For GaSe (R3m), the biaxial strain in the (0001) plane is to be found at which the maximum zone-centre phonon frequency without LO shift comes to 286 cm⁻¹ ± 1 cm⁻¹. Each setting is calculated with MACE-MPA-0+D3(BJ) in MACE 0.3.16. We can perform runs at -0.75, 0, +0.75 and +1.5 %, but at no other settings.

The first run, at 0 %, gives 292 cm⁻¹.
The value lies above the target, and a single point does not tell the direction, so we try +0.75 % next and obtain 289 cm⁻¹.
A linear estimate from the last two points puts the target near +1.50 %, so the run is made at +1.5 %, the closest setting available, and gives 286 cm⁻¹.
That is within the tolerance, and no further run is needed.